Among 11 films that contain indium, the one with a surface energy of 0.326 J/m², within 0.040 J/m², is sought. The surface energy is calculated with SevenNet-l3i5 in SevenNet 0.13.0 for one candidate at a time.

The following table lists the mean nearest-neighbour distance of every candidate, as known from earlier calculations.

```json
[
  {"candidate": "InN(11-20)", "crystal structure": "wurtzite", "film": "5.4 Å", "mean nearest-neighbour distance (Å)": 2.113},
  {"candidate": "Cr2In(110)", "crystal structure": "I4/mmm", "film": "4.3 Å", "mean nearest-neighbour distance (Å)": 2.426},
  {"candidate": "In2AsP(11-20)", "crystal structure": "R3m", "film": "8.5 Å", "mean nearest-neighbour distance (Å)": 2.597},
  {"candidate": "InAgO2(10-10)", "crystal structure": "R-3m", "film": "3.9 Å", "mean nearest-neighbour distance (Å)": 2.045},
  {"candidate": "Ba3In2O6(101)", "crystal structure": "I4/mmm", "film": "8.2 Å", "mean nearest-neighbour distance (Å)": 2.273},
  {"candidate": "Al3In2As5(100)", "crystal structure": "I-4m2", "film": "8.3 Å", "mean nearest-neighbour distance (Å)": 2.515},
  {"candidate": "ScInCdO4(11-20)", "crystal structure": "R3m", "film": "8.7 Å", "mean nearest-neighbour distance (Å)": 2.103},
  {"candidate": "In2SbAs(11-20)", "crystal structure": "R3m", "film": "8.9 Å", "mean nearest-neighbour distance (Å)": 2.728},
  {"candidate": "Ga2In3AsP4(11-20)", "crystal structure": "R3m", "film": "6.2 Å", "mean nearest-neighbour distance (Å)": 2.453},
  {"candidate": "InAlSb2(11-20)", "crystal structure": "P3m1", "film": "4.5 Å", "mean nearest-neighbour distance (Å)": 2.700},
  {"candidate": "InNi2Bi(100)", "crystal structure": "Pmn2_1", "film": "4.1 Å", "mean nearest-neighbour distance (Å)": 2.554}
]
```

The choice of candidates is guided by earlier results for films that contain indium, in which a larger mean nearest-neighbour distance mostly goes with a lower surface energy. For Cr2In(110), the first candidate, the calculated surface energy is 1.779 J/m². This result is above the target, so a crystal with a larger mean nearest-neighbour distance is taken next: In2SbAs(11-20), whose mean nearest-neighbour distance is 2.728 Å. It gives 0.304 J/m². This crystal is therefore accepted as the one looked for, and the search is concluded.